Task: set the strain along [0001] under uniaxial stress so that the band gap of ScInN2 (R-3m) is 1.804 eV, within 0.009 eV. Method: vdW-DF2. Program: SIESTA 5.4.2. These calculations start from structures relaxed with another method, PBEsol. The available settings are -0.8, 0, +0.8 and +1.6 %. No other setting can be run.

The search starts at -0.8 %. The result is 1.983 eV. The first run used a setting at one end of the range. Its value was too high. Only settings on one side remain. The next run uses +0.8 %. It gives 1.867 eV.

Drawing a straight line through the last two results points to about +1.67 %. The next run is at +1.6 %, the nearest possible. It gives 1.803 eV. This is close enough. The search stops.